**Te (Pm-3m): setting the lattice parameter a by share of Te replaced by Se**

The question is which share of Te replaced by Se brings the lattice parameter a of Te (Pm-3m) to 2.91 Å, within 0.02 Å. Calculations with PBEsol in VASP 6.6.1 answer it. Runs are possible only at 0, 37.5, 50, 75 and 100 %.

First setting: 37.5 %. Result: 2.99 Å. Too high. A probe at 0 % is needed to find the direction. It yields 3.15 Å. Fitting a straight line to the last two points puts the target at about 56 %. The run at 50 %, the nearest option, gives 2.92 Å. The value falls inside the tolerance. The search took three runs in all.